The goal is a maximum zone-centre phonon frequency without LO shift of 344.8 cm⁻¹, within 5.0 cm⁻¹, and the candidates are 12 crystals with the cubic Laves structure. Calculations with PBE in the unnamed code are done for one candidate at a time.

Previous calculations provide the mean nearest-neighbour distance for all candidates, summarised here.

```
candidate  mean nearest-neighbour distance (Å)
ZrZn2                                   2.7650
NaAu2                                   2.9689
HfMo2                                   2.8308
HfNi2                                   2.5917
NbZn2                                   2.6643
MgZn2                                   2.7575
TaZn2                                   2.6557
HfTa2                                   2.9326
CaRh2                                   2.8279
HfV2                                    2.7363
TaV2                                    2.6668
HfCr2                                   2.6517
```

Since earlier results for crystals with the cubic Laves structure mostly pair a larger mean nearest-neighbour distance with a lower maximum zone-centre phonon frequency without LO shift, the mean nearest-neighbour distance of each candidate serves as a guide to its maximum zone-centre phonon frequency without LO shift.

1. The first candidate is HfMo2, and its maximum zone-centre phonon frequency without LO shift comes out at 329.4 cm⁻¹.
2. This is too low, so the next candidate has a smaller mean nearest-neighbour distance: CaRh2, whose mean nearest-neighbour distance is 2.8279 Å. It gives 250.6 cm⁻¹.
3. For CaRh2, the value moved away from the target rather than toward it. The mean nearest-neighbour distance is therefore not all that counts, and the search goes on. Since the value is too low, the next choice is TaZn2, with a smaller mean nearest-neighbour distance of 2.6557 Å. The result is 329.5 cm⁻¹.
4. A linear estimate puts the target at a mean nearest-neighbour distance of about 2.6223 Å. Of the remaining crystals, HfCr2 comes closest with 2.6517 Å, and its calculation gives 344.3 cm⁻¹.

This is the crystal the search was looking for.